Looking through crystals of space group Pa-3 that contain oxygen for a set lattice parameter a

Which of 10 crystals of space group Pa-3 that contain oxygen has a lattice parameter a of 5.15 Å, within 0.03 Å? The lattice parameter a is calculated with LAK in VASP, one candidate at a time.

The following table lists the known mean atomic mass of each candidate:

| candidate | mean atomic mass (u) |
|---|---|
| InHO2 | 37.0 |
| SiO2 | 20.0 |
| GeO2 | 34.9 |
| ScHO2 | 19.5 |
| SnO2 | 50.2 |
| MgO2 | 18.8 |
| AlHO2 | 15.0 |
| LuHO2 | 52.0 |
| PbO2 | 79.7 |
| TlHO2 | 59.3 |

In earlier results for crystals of space group Pa-3 that contain oxygen, those with a higher mean atomic mass mostly had a larger lattice parameter a. This rule shapes which candidate comes next. The search opens with GeO2. Its lattice parameter a is 4.72 Å. The result falls short. We turn to a crystal with a higher mean atomic mass: TlHO2, at 59.3 u. Its result is 5.59 Å. By a linear estimate, the target sits at a mean atomic mass of about 47.0 u. The best match left is SnO2, whose mean atomic mass is 50.2 u. The calculation gives 5.14 Å. That makes this crystal the answer. It took three runs to find it.